## Finding the pressure at which CdTe (rock salt) reaches a target shortest interatomic distance

The task is to find the pressure at which CdTe (rock salt) has a shortest interatomic distance of 2.966 Å, to within 0.007 Å. Each run uses PBE+D3(BJ) in the unnamed plane-wave code. Runs can only be done at -2, -1, 0, 0.3, 0.7, 1.5, 3, 5 and 7.5 GPa. Nothing in between is available.

Starting at 7.5 GPa, the calculation returns 2.906 Å. We know that pressure usually brings the atoms closer together. With the value so far too low, the next setting to try is 0.7 GPa. It gives 2.999 Å. A straight line through the last two runs reaches the target at about 3.11 GPa. The nearest available setting is 3 GPa, which gives 2.962 Å. That is close enough to the target of 2.966 Å, so the search stops here after three runs.